**Adjustment of the density of Ru4Ge3Sn (R3) by variation of biaxial strain in the (0001) plane**

For Ru4Ge3Sn (R3), the biaxial strain in the (0001) plane was sought at which the density equals 10.167 g/cm³ to within 0.020 g/cm³, using GPAW with PBEsol. Of all conceivable settings, runs are possible only at 0, +0.8, +1.6 and +2.4 %.

The first setting tested was 0 %, giving 10.383 g/cm³. As the result is too high and stretching a crystal usually lowers its density, the search was moved accordingly. With +0.8 %, 10.280 g/cm³ was obtained.

From a straight line through the last two points, the target is expected at approximately +1.68 %, so the nearest available setting, +1.6 %, was used next, giving 10.177 g/cm³. This is within the tolerance of the target, and the search was ended after three runs.

A complete list of the runs, in the order in which they were performed, is given in the table below.

| strain (%) | density (g/cm³) |
|---|---|
| 0 | 10.383 |
| 0.8 | 10.280 |
| 1.6 | 10.177 |